For InHF2 (P4/mmm), the minimum direct gap should reach 4.741 eV, within 0.040 eV. The biaxial strain in the (001) plane needed is found with G0W0@PBE in ABINIT 10.8.3. Before these calculations, all structures had been relaxed with PBE. Calculations are available only at -1.5, 0, +1.5 and +3 %.

At +1.5 %, the first run gives 4.245 eV.

This is too low, and one run does not show which way to go, so a second run follows at +3 %. It gives 3.994 eV.

Through the last two results, a straight line meets the target at about -1.5 %, so the next run is at -1.5 %. It gives 4.725 eV.

The result is within the tolerance, and no further run is needed.